## Screening crystals that contain tungsten for a target formation energy

Of 9 crystals that contain tungsten, which reaches a formation energy of -0.1071 eV/atom (tolerance 0.0200 eV/atom)? Each candidate is calculated in turn with PET-OMat-S in UPET. Mean nearest-neighbour distance of each candidate, from earlier calculations:

| candidate | structure | mean nearest-neighbour distance (Å) |
|---|---|---|
| MnWB8 | P2/m | 1.8392 |
| Zr2VMn4W | R-3m | 2.6323 |
| CrWN2 | R3 | 2.0673 |
| CrWMo6N8 | Pm | 2.1367 |
| NiW | Pmma | 2.6102 |
| W3Mo4 | R-3m | 2.7060 |
| Ta3Al2W3C4 | P-3m1 | 2.2686 |
| NbW2 | Cmmm | 2.7636 |
| FeWB | Fmmm | 2.2924 |

Earlier results for crystals that contain tungsten show that a larger mean nearest-neighbour distance mostly goes with a higher formation energy. This guides the choice of the next candidate.

Run 1: Ta3Al2W3C4. Result -0.2692 eV/atom. A larger mean nearest-neighbour distance should raise the result. Candidate NiW (2.6102 Å) gives 0.0420 eV/atom. A smaller mean nearest-neighbour distance should lower the result. Candidate FeWB (2.2924 Å) gives -0.1080 eV/atom. This crystal meets the target within tolerance, found after three runs. End of search.